The question was which of 12 films with (110) faces that contain germanium had a work function of 4.13 eV, within 0.03 eV. I calculated the work function for one candidate at a time with PBEsol in the unnamed code.

For each candidate, the mean nearest-neighbour distance from earlier calculations is shown in the table.

```
candidate           crystal structure                     film  mean nearest-neighbour distance (Å)
CoNiRuGe6(110)                   Imm2                    9.8 Å                                2.424
Mn2IrGe(110)                    F-43m                    4.1 Å                                2.541
PdPtSiGe(110)                  Pmc2_1                    9.3 Å                                2.440
YPt2Ge2(110)                   P4/nmm                    8.4 Å                                2.566
Mg2Ge(110)               antifluorite                    6.7 Å                                2.729
TiVSi2Ge2(110)                   F222                    6.2 Å                                2.428
Ga5Pt6Ge(110)                       –  10 Å, Ge at the surface                                2.522
Ti7Ru14Si5Ge2(110)                  –  15 Å, Ge at the surface                                2.536
Sc5GeTe4(110)                    I4/m                   12.9 Å                                2.736
TiNbGe4(110)                     F222                    6.5 Å                                2.523
Al6Rh5Ru5Ge4(110)                   –  10 Å, Ge at the surface                                2.550
TiWSi2Ge2(110)                   F222                    8.2 Å                                2.525
```

Earlier results for films with (110) faces that contain germanium showed that those with a larger mean nearest-neighbour distance mostly had a smaller work function, so I used that to guide the choice.

My first pick was YPt2Ge2(110), with a result of 4.27 eV. Too high, so I moved to a larger mean nearest-neighbour distance and tried Mg2Ge(110), whose mean nearest-neighbour distance is 2.729 Å. The result was 4.12 eV. Since that was close enough to 4.13 eV, this crystal was the one sought.